# Matching a target transverse strain of SiC (P-6m2) through adjustment of the strain along [1-100] under uniaxial stress

This section seeks the strain along [1-100] under uniaxial stress for which SiC (P-6m2) attains a transverse strain of -0.33 %, allowing a deviation of 0.04 %. The transverse strain is calculated with rev-vdW-DF2 using VASP 6.6.1. Runs were possible at -2, -1, +1 and +2 % only, and the discussion below is confined to these settings.

The search begins at +2 %, where the result is -0.42 %. At -1 %, the calculation gives 0.19 %. This setting was selected because the preceding value was too low and because a crystal that is stretched in one direction usually shrinks across it. As the target is enclosed by the results at -1 % and +2 %, the search continues at +1 %, which lies within this interval, and gives -0.20 %. It follows that none of the available settings satisfies the criterion. The target of -0.33 % lies between the values obtained at +1 % and +2 %, two neighbouring settings, but each deviates by more than the tolerance. The smaller deviation belongs to +2 %, at -0.42 %. By linear interpolation, the target would be reached at approximately +1.6 %.